To find the biaxial strain in its plane that gives Sc2PICl2 (single layer) a band gap of 1.07 eV (within 0.03 eV), we ran a series of PBEsol calculations in VASP. Keep in mind that the calculations are available at -3, -1.5, 0, +1.5 and +3 % and at no other settings.

Starting at -3 %, we obtain 0.57 eV. Starting from an extreme setting, the first result was too low. Settings on that side are exhausted by definition, so we move inward to 0 %. The result there is 0.92 eV.

Drawing a straight line through the last two results, the target falls at about +1.3 %. The nearest setting we can use is +1.5 %. It gives 1.06 eV. That result is close enough to the target, and the search ends.